This entry follows a search among 8 crystals of space group Cmcm for a minimum optical phonon frequency of 89 cm⁻¹, to within 5 cm⁻¹. Each candidate was calculated in turn with PBEsol in VASP.

The bulk modulus of each candidate is known from earlier calculations and listed below.

```
candidate  bulk modulus (GPa)
AlMoB                  220.91
CaGe                    50.96
CaSn                    41.76
CaSi                    56.86
MgTeO4                  56.04
BaPd                    35.42
SrPb                    31.41
CuAgS                   52.34
```

Among crystals of space group Cmcm, a higher bulk modulus has mostly gone with a higher minimum optical phonon frequency in earlier results, and the search uses this.

The search begins with SrPb, which gives 37 cm⁻¹.

Since the value is too low, the next candidate should have a higher bulk modulus. That is CaSi, at 56.86 GPa, and it yields 151 cm⁻¹.

Drawing a straight line through the two most recent results gives a bulk modulus of roughly 43.02 GPa. Among those left, CaSn (41.76 GPa) is nearest, and its result is 53 cm⁻¹.

A linear estimate from the last two results points to a bulk modulus near 47.31 GPa. The closest remaining candidate is CaGe, at 50.96 GPa, which yields 93 cm⁻¹.

At 93 cm⁻¹, the CaGe result meets the target, and four runs were needed in all.